We require the thickness of a film with (100) faces that brings the band gap of Li3AgBrCl3 (I4mm) to 3.945 eV (tolerance 0.030 eV). Runs were made with VASP 6.6.1 at the HSE03 level. All structures were first relaxed at the PBE level. Only the settings 5.2, 7.8, 10.3 and 12.9 Å are available for calculation.

The first run, at 7.8 Å, gives 4.037 eV.

Too high, and the direction is not yet known, so a second point was taken at 10.3 Å, giving 3.937 eV.

That is within tolerance. The required setting is 10.3 Å, giving 3.937 eV against a target of 3.945 eV, found in two runs.